The task is to find, among 11 crystals that contain germanium, the one with an entropy at 298 K of 28.72 J/(K·mol of atoms) within 0.60 J/(K·mol of atoms). Calculations with PET-OMAD-S in UPET treat the candidates one by one.

Earlier calculations provide the mean nearest-neighbour distance of every candidate. The table shows these values.

| candidate | mean nearest-neighbour distance (Å) |
|---|---|
| Mg2SiGeO6 (R3) | 1.853 |
| Ru4Si3Ge (R3) | 2.392 |
| Li2AuGe (F-43m) | 2.659 |
| GeSnO4 (I4_1/a) | 1.839 |
| Si3Ge (P3m1) | 2.366 |
| Sr3Ga3Si2GeH3 (R3) | 2.104 |
| MgGeN2 (R3m) | 1.877 |
| SiGe (P3m1) | 2.384 |
| Ca3MgGe2 (Pn-3m) | 3.017 |
| MgZnGe2O6 (R3) | 1.902 |
| Co4Si3Ge (R3) | 2.312 |

In earlier results for crystals that contain germanium, the entropy at 298 K is mostly higher when the mean nearest-neighbour distance is larger. The candidates are chosen with this in mind. Si3Ge comes first and gives 23.54 J/(K·mol of atoms). That is too low, so the next candidate has a larger mean nearest-neighbour distance: Li2AuGe, with a mean nearest-neighbour distance of 2.659 Å. It gives 31.20 J/(K·mol of atoms). The value is too high, so Ru4Si3Ge, with a smaller mean nearest-neighbour distance of 2.392 Å, comes next and gives 25.42 J/(K·mol of atoms). After three runs, the search stops with no crystal found. The results and the guiding rule give the wanted crystal a mean nearest-neighbour distance between 2.392 Å and 2.659 Å, yet none of the untried candidates lies there. Li2AuGe comes closest, with 31.20 J/(K·mol of atoms).